**Picking a crystal with a set density from crystals that contain tantalum**

Among 12 crystals that contain tantalum, we look for one with a density of 15.95 g/cm³, within 0.30 g/cm³, calculating each candidate separately with EAM in LAMMPS.

The known values of the mean atomic mass for all candidates are as follows.

| candidate | structure | mean atomic mass (u) |
|---|---|---|
| Ta8Ni3Pt | I4/m | 152 |
| TaAu3 | Fm-3m | 193 |
| TaW3Mo2 | Cm | 154 |
| TaW7 | Pm-3 | 183 |
| Ta5W4Mo | P4/mmm | 174 |
| Ti3Ta2Cu5 | P3m1 | 82 |
| TaW4 | C2/m | 183 |
| Ta4Co2WMo | P4/mmm | 140 |
| TaMo3 | Fm-3m | 117 |
| Ta2W3 | R-3m | 183 |
| TaW7 | C2/m | 183 |
| TaW6Mo | R-3m | 172 |

Earlier results for crystals that contain tantalum show that those with a higher mean atomic mass mostly have a higher density. This guides the choice of candidates.

1. The search begins with Ta4Co2WMo. Its density is 14.64 g/cm³.
2. This is too low, so a crystal with a higher mean atomic mass is tried next: TaW3Mo2, whose mean atomic mass is 154 u. It gives 15.84 g/cm³.

The result is close enough to 15.95 g/cm³, so this crystal is the one the search was looking for.